Which of the crystals that contain ruthenium has the shear modulus we want?

The task is to find, among 11 crystals that contain ruthenium, a crystal whose shear modulus is 181.2 GPa within 5.0 GPa. I run PBEsol in GPAW 26.7.0 for one candidate after another.

From earlier calculations I already know the volume per atom of every candidate:

| candidate | volume per atom (Å³) |
|---|---|
| VRuN (P4/nmm) | 10.322 |
| Nb2RuMo (P4/mmm) | 15.842 |
| AlRu2W (Heusler) | 14.003 |
| AlCu2Ru (P-3m1) | 12.815 |
| PtRu3 (Cu3Au type) | 13.707 |
| FeRu (P4/mmm) | 11.764 |
| HfRu (CsCl type) | 16.543 |
| NbAlCoRu (P4mm) | 13.640 |
| Cs2RuCl6 (Fm-3m) | 28.527 |
| RuP2 (Pnnm) | 14.319 |
| Ti2AlRu (P4/mmm) | 14.905 |

To pick candidates, I rely on what earlier results show for crystals that contain ruthenium: those with a larger volume per atom mostly have a lower shear modulus.

My first calculation is for Ti2AlRu, which gives 53.6 GPa.

This is too low, so I take a crystal with a smaller volume per atom next: FeRu, whose volume per atom is 11.764 Å³. It gives 184.4 GPa.

It matches the target of 181.2 GPa within the tolerance, so this is the crystal I was looking for.